### Finding the biaxial strain in the (0001) plane that gives Y2Se2S (P-6m2) a chosen volume per atom

For Y2Se2S (P-6m2), we look for the biaxial strain in the (0001) plane that gives a volume per atom of 29.4 Å³, accepting a deviation of 0.1 Å³. The runs are done with Quantum ESPRESSO at the PBEsol level. Each run must use one of the settings -1, 0, +1 and +2 %. Other settings are not available.

At 0 %, the first calculation gives 28.9 Å³. Known from physics: stretching a crystal usually gives it more volume. With the current value too low, the search moves to +1 % and obtains 29.4 Å³. With this, the target of 29.4 Å³ is met within the tolerance, and the search stops.